The task is to find the biaxial strain in the (001) plane at which RuO2 (rutile) has a mean nearest-neighbour distance of 1.9345 Å. A deviation of 0.0020 Å is allowed. Each run uses PBEsol in the unnamed plane-wave code. The runs are limited to 0, +1, +2 and +3 %.

We start at +3 %. The result is 1.9685 Å. The result so far is too high. We know that stretching a crystal usually moves its atoms apart. So the next run uses +2 %. It gives 1.9579 Å. A linear estimate from the last two runs points to about -0.2 %. We take the nearest setting, 0 %. The result is 1.9332 Å. The tolerance is met. The search took three runs in total.